## Matching a set defect formation energy within a group of point defects in crystals that contain scandium

We search 15 point defects in crystals that contain scandium for a defect formation energy of 3.26 eV, within 0.30 eV. Each candidate needs its own calculation. These use PBEsol in the unnamed code. For each candidate, the outward shift of the neighbours is already known from previous calculations. The table collects them.

```
candidate   crystal structure                                                defect  mean outward shift of neighbours (Å)
ScNiSb           half-Heusler                   Sc-on-Ni antisite, cell of 24 atoms                                  0.16
LaScSb                 I4/mmm                   Sc-on-La antisite, cell of 30 atoms                                 -0.08
ScInCS                   P3m1                           S vacancy, cell of 35 atoms                                 -0.13
Sc3Al2InN6               P3m1             N vacancy (site 4 of 6), cell of 47 atoms                                  0.02
ScInO3                    R3c                           O vacancy, cell of 39 atoms                                 -0.05
ScIrAs                  P-62m  As vacancy (next to 6 Ir and 3 Sc), cell of 26 atoms                                 -0.16
ThSc3As4                Pm-3m                          Sc vacancy, cell of 31 atoms                                  0.08
ScInN2                 P4/mmm                          Sc vacancy, cell of 31 atoms                                  0.15
ScAlGa2O6                  R3                   Al-on-Sc antisite, cell of 40 atoms                                 -0.12
Sc3AlN4                  R-3m                          Al vacancy, cell of 31 atoms                                  0.12
Sc2GeTe3Se               Imm2            Te vacancy (site 1 of 3), cell of 34 atoms                                 -0.60
LiSc2Co               Heusler                   Li-on-Sc antisite, cell of 32 atoms                                 -0.02
ScAl2GaN4                  Pm            Al vacancy (site 2 of 2), cell of 31 atoms                                  0.25
Sc3Zn2InO8                 Cm            Sc vacancy (site 1 of 3), cell of 27 atoms                                  0.24
Sc3InN4                  Cmmm   N vacancy (next to 1 In and 5 Sc), cell of 31 atoms                                  0.05
```

The choice is guided by earlier results for point defects in crystals that contain scandium. In those, the outward shift of the neighbours and the defect formation energy mostly increase together. A larger outward shift of the neighbours therefore points to a higher defect formation energy. First comes the Al-on-Sc antisite in ScAlGa2O6. The calculated defect formation energy is 1.42 eV. We are below the target. Next is the Li-on-Sc antisite in LiSc2Co, with a larger outward shift of the neighbours of -0.02 Å. Its result is 1.13 eV. The result for the Li-on-Sc antisite in LiSc2Co moved away from the target. This goes against the rule of thumb. So the outward shift of the neighbours is not all that counts. We continue the search. We are below the target. Next is the Al vacancy in Sc3AlN4, with a larger outward shift of the neighbours of 0.12 Å. Its result is 8.18 eV. A linear estimate from the last two results points to an outward shift of the neighbours near 0.02 Å. The closest remaining candidate is the N vacancy in Sc3Al2InN6 (0.02 Å). The result is 1.79 eV. Draw a straight line through the last two points. It meets the target at an outward shift of the neighbours of about 0.04 Å. We take the N vacancy in Sc3InN4, with 0.05 Å, which gives 3.11 eV. The tolerance is met. We have found the crystal we were looking for.